The aim is to find the biaxial strain in the (001) plane at which GaAlP2 (P-4m2) has a band gap of 1.52 eV, to within 0.01 eV. I use PBE in FLEUR. Available settings: 0, +0.5, +1 and +1.5 %. Calculations at other settings are not possible.

I start at +1.5 % and obtain 1.47 eV. My first run used the setting at one end of the range, and its result came out too low. That leaves only settings on one side, so I ran +1 % next, which gives 1.52 eV. This meets the target within the tolerance, which ends the search after two runs.